### Search over pressure for a chosen lattice parameter c of SrZnOsO4 (I4mm)

For SrZnOsO4 (I4mm), the pressure is varied until the lattice parameter c reaches 12.57 Å within 0.01 Å. All runs use PBEsol in VASP 6.6.1. The workflow accepts 0, 1.5, 3 and 6 GPa as settings and no others.

The first run, at 3 GPa, gives 12.43 Å.

It is known that pressure usually shortens the lattice parameters. As the value so far is too low, 0 GPa is the appropriate next setting. It yields 12.57 Å. This value is close enough to the target, and the search stops here.